### Crystals of two elements: locating a crystal with a chosen Debye temperature

We search 9 crystals of two elements for a Debye temperature of 108.83 K. The tolerance is 10.00 K. Candidates are calculated one after the other with LDA in CP2K.

The table lists the mean atomic mass of each candidate, which is already known.

| candidate | structure | mean atomic mass (u) |
|---|---|---|
| GaAs | NiAs type | 72 |
| SnC | zinc blende | 65 |
| MnTe | rock salt | 91 |
| AsI3 | P-31m | 114 |
| GeC | P3m1 | 42 |
| CdSe | zinc blende | 96 |
| GeTe | rock salt | 100 |
| ZrSi | rock salt | 60 |
| NiSe | zinc blende | 69 |

The choice follows a trend from earlier results for crystals of two elements: where the mean atomic mass is higher, the Debye temperature is mostly lower.

The first candidate is ZrSi. Its Debye temperature comes out at 397.53 K. Since the value is too high, we try CdSe. Its mean atomic mass of 96 u is higher. The result is 187.76 K. A straight line through the last two results puts the target at a mean atomic mass of about 110 u. Of the remaining candidates, AsI3 comes nearest, at 114 u. It gives 111.75 K. The result is close enough to 108.83 K, so this is the crystal looked for.